### A search among films that contain antimony for a given electron affinity

To find a crystal among 15 films that contain antimony whose electron affinity equals 4.005 eV within 0.030 eV, we calculated the electron affinity candidate by candidate using LDA in CP2K 2026.2. The crystal structures used in these calculations had been relaxed beforehand with PBEsol.

The following table gives, for each candidate, the band gap known from earlier calculations.

| candidate | crystal structure | film | band gap (eV) |
|---|---|---|---|
| AlBSbN(11-20) | R3m | 6.8 Å | 0.333 |
| In3SbP2(100) | I-4m2 | 8.6 Å | 0.623 |
| Al2Ga2SbP2Cl3(100) | – | 10 Å, Sb at the surface | 1.225 |
| NaSbTe2(11-20) | R-3m | 4.4 Å | 1.265 |
| Si4SbN3O2(110) | – | 9 Å, Sb at the surface | 0.624 |
| GaInSbP(11-20) | P3m1 | 6.3 Å | 0.598 |
| In5SbAs4(11-20) | R3m | 6.6 Å | 0.316 |
| In3Sb2P(010) | Imm2 | 13.4 Å | 0.281 |
| AlGaInSb2P(110) | C222_1 | 11.5 Å | 0.696 |
| Ga4InSb2As3(010) | Cm | 4.2 Å | 1.211 |
| AlIn2Sb2P(11-20) | P3m1 | 6.5 Å | 0.378 |
| Al2Ga3Sb4As(010) | Cm | 8.6 Å | 0.696 |
| Tl2BiSbSe4(010) | C2/m | 8.4 Å | 0.985 |
| AlInSbN(11-20) | P3m1 | 3.9 Å | 1.460 |
| GaInSbAs(11-20) | P3m1 | 8.6 Å | 0.956 |

Since earlier results for films that contain antimony show that a smaller electron affinity is mostly found where the band gap is larger, the search was directed accordingly.

The search started with NaSbTe2(11-20), whose electron affinity comes out as 3.375 eV. As the value lies below the target, the search continued with In3SbP2(100), which has a smaller band gap of 0.623 eV and gives 4.249 eV. The value exceeds the target, and we therefore selected GaInSbAs(11-20), whose band gap of 0.956 eV is larger. Its calculation gives 4.026 eV. Its value matches the target of 4.005 eV within the tolerance, so this is the crystal that was sought.